Our question concerns CoNi6PtSi8 (Pm): for which pressure is its lattice parameter b equal to 3.353 Å, within a tolerance of 0.002 Å? We answer it by calculation, using the unnamed plane-wave code with PBEsol. The calculations can be carried out only at the following settings: 0, 2.5, 5 and 10 GPa.

To begin with, we try 0 GPa, and the result is 3.364 Å. The current value is too high. From physics we expect the following: pressure usually shortens the lattice parameters. Following this, we continue with 2.5 GPa and obtain 3.352 Å. With this result the target is met within the tolerance. In total the search required two runs. Interpolation between the runs places the exact value of 3.353 Å at about 2.29 GPa.